Search of films that contain iridium for a crystal of given surface energy

Which of 11 films that contain iridium has a surface energy of 1.530 J/m², within 0.080 J/m²? I calculate the surface energy one candidate at a time with r2SCAN in VASP 6.6.1.

Earlier calculations give the mean nearest-neighbour distance of each candidate:

| candidate | crystal structure | film | mean nearest-neighbour distance (Å) |
|---|---|---|---|
| NiIrSi4(11-20) | R-3m | 5.9 Å | 2.319 |
| TiIrSi2(001) | P2_1/m | 12.0 Å | 2.413 |
| IrRu3(100) | Imm2 | 8.1 Å | 2.571 |
| IrWO4(010) | Cmmm | 10.0 Å | 1.962 |
| Ba2IrO4(001) | I4/mmm | 13.2 Å | 2.228 |
| IrRu(10-10) | P-3m1 | 9.4 Å | 2.618 |
| IrMo(001) | Pmma | 14.4 Å | 2.702 |
| Ti2NiIrSi2(100) | Pmn2_1 | 5.6 Å | 2.380 |
| IrAs2(010) | P2_1/c | 6.1 Å | 2.410 |
| GaNiIrBi(010) | Pmn2_1 | 10.5 Å | 2.491 |
| CuIr(11-20) | R-3m | 5.3 Å | 2.497 |

Among films that contain iridium, a larger mean nearest-neighbour distance has mostly gone with a higher surface energy in earlier results. This guides which candidate I try next. I start with IrWO4(010), which gives 1.069 J/m². The result is below the target. Next is Ba2IrO4(001), whose mean nearest-neighbour distance is larger at 2.228 Å. It gives 0.488 J/m². Contrary to the rule of thumb, the result for Ba2IrO4(001) drifted away from the target. The mean nearest-neighbour distance is not the only factor. Since the value falls short, I move to a larger mean nearest-neighbour distance and choose GaNiIrBi(010) (2.491 Å). The result is 1.503 J/m². This is the crystal I was looking for, so the search ends here.